Pressure required for a given lattice parameter a of Zn3CdTe2Se2 (Pm)

Target: a lattice parameter a of 5.9218 Å for Zn3CdTe2Se2 (Pm), within 0.0030 Å. Variable: pressure. Method: MACE-MPA-0+D3(BJ) in MACE 0.3.16. The settings at which a run can be performed are 0, 0.5, 1 and 1.5 GPa, and no intermediate values are available.

Starting point: 0 GPa, with a result of 5.9594 Å. The current value is too high. Since pressure usually shortens the lattice parameters, the next run moves to 1 GPa, which gives 5.9217 Å. This meets the target of 5.9218 Å within the tolerance, and the search is complete after two runs.